The search looks among 9 single layers for one with a minimum direct gap of 2.2 eV, within 0.1 eV. Each candidate is calculated in turn with LDA in VASP. The mean nearest-neighbour distance of every candidate is known from earlier calculations. It is listed in the following table.

```
candidate	mean nearest-neighbour distance (Å)
Zr4Se3S5	2.560
CdCl2	2.601
PtO2	2.016
In4N3Cl3	2.205
Al4N3Cl3	1.906
WMoTe3Se	2.604
GeTe	2.697
MgSnP2S6	2.173
Ga4N3Cl3	1.942
```

Earlier results for single layers show that those with a larger mean nearest-neighbour distance mostly have a smaller minimum direct gap. This trend guided the choice of candidates. The search starts with Zr4Se3S5. The result is 0.6 eV. The value is too low. The search moves to a smaller mean nearest-neighbour distance. MgSnP2S6, with 2.173 Å, gives 2.2 eV. This crystal is the one sought. The search needed two runs in total.